Worked exercise: screening films with (010) faces that contain nitrogen for a given electron affinity

The target was an electron affinity of 4.19 eV, with a tolerance of 0.04 eV, and the candidates were 8 films with (010) faces that contain nitrogen. Each run used PBE+D3 in CP2K 2026.2 and covered a single candidate. The structures used here had first been relaxed with a different method, PBEsol.

From earlier calculations, the band gap was available for all candidates, as shown here.

| candidate | crystal structure | film | band gap (eV) |
|---|---|---|---|
| Si2N2O(010) | – | 8 Å, N at the surface | 3.034 |
| Al2GaIn3N6(010) | Cm | 5.0 Å | 0.610 |
| GaAlN2(010) | Cm | 7.9 Å | 2.277 |
| Si6Sb2N4O3(010) | – | 8 Å, Sb at the surface | 1.364 |
| InAlN2(010) | Pna2_1 | 13.3 Å | 1.387 |
| Ge2SiN4(010) | P2_1/m | 7.6 Å | 1.027 |
| Si6As2N4O3(010) | – | 8 Å, As at the surface | 0.778 |
| Si6P2N4O3(010) | – | 8 Å, P at the surface | 1.429 |

The choice was guided by earlier results for films with (010) faces that contain nitrogen: among them, a larger band gap mostly came with a smaller electron affinity.

Starting with Si2N2O(010), we found an electron affinity of 3.53 eV. The value lay below the target, so the search moved to a smaller band gap. For GaAlN2(010), with 2.277 eV, the calculation gave 3.45 eV. The rule of thumb failed for GaAlN2(010), whose result moved away from the target. Since band gap evidently did not settle the matter alone, we carried on. Since the value was below the target, the search moved to a smaller band gap with InAlN2(010), at 1.387 eV, which gave 4.20 eV. This crystal met the target within the tolerance, and the search ended after three runs.